Finding the thickness of a film with (110) faces at which HgSe (zinc blende) reached a chosen minimum direct gap

Using r2SCAN in VASP, we searched for the thickness of a film with (110) faces at which the minimum direct gap of HgSe (zinc blende) came to 0.9 eV, within 0.1 eV. For this question, the available settings were 4.3, 8.7, 13 and 17.4 Å, and each run used one of these values.

The first run, at 4.3 Å, gave 1.4 eV.

With the first result too high at the outermost setting, only one direction was left to search. I then ran 8.7 Å, and it gave 0.8 eV. Since this lay within the tolerance, no further runs were needed, and two runs had been made in total.